Finding a wanted mean nearest-neighbour distance among crystals that contain hafnium

We search 13 crystals that contain hafnium for a mean nearest-neighbour distance of 2.1188 Å within 0.0300 Å, computing one candidate at a time with PET-OMat-S in UPET 0.3.1.

For each candidate you already know the mean atomic mass, as listed here.

```
candidate          mean atomic mass (u)
Zr2HfNi3 (Amm2)                      90
Hf2Ni8As3P (Amm2)                    77
HfTiB2 (Pmc2_1)                      62
HfTaN2 (P-3m1)                       97
HfV3O8 (Cmmm)                        38
LuZrHf2 (Pmm2)                      156
HfPdTe4 (P-3m1)                     133
ZrHfCN (R3m)                         74
Li2HfVO4 (P4/mmm)                    38
HfIn2WO7 (Cm)                        64
HfNbC2 (R-3m)                        74
HfTiO4 (Pmmm)                        48
Hf3Ge2 (P4/mbm)                     136
```

Among crystals that contain hafnium, those with a higher mean atomic mass mostly have a larger mean nearest-neighbour distance in earlier results, and this guides our choice.

The search begins with Hf2Ni8As3P. The calculation yields a mean nearest-neighbour distance of 2.3607 Å. The value is too high. Next is HfTiO4, whose mean atomic mass of 48 u is lower, and the result is 2.0155 Å. From a linear estimate, the target sits at a mean atomic mass of about 57 u. HfTiB2, with 62 u, is the nearest candidate left and gives 2.1197 Å. That matches the target of 2.1188 Å, and the search ends after three runs.